The goal is the pressure that brings the mean nearest-neighbour distance of Al2Ni2CuPt (P-4m2) to 2.439 Å, with a tolerance of 0.006 Å. The runs use PET-OMat-S in UPET 0.3.1. For this question, the workflow performs runs at 0, 5, 10 and 20 GPa and at no intermediate setting.

At 10 GPa, the first calculation yields 2.371 Å. The current result is too low, and pressure usually brings the atoms closer together. The next run therefore uses 5 GPa and yields 2.401 Å. A linear estimate from the last two runs puts the target near -1.3 GPa. We run at 0 GPa, the closest available setting, and obtain 2.438 Å. This lies within the tolerance of the target, so the search ends here.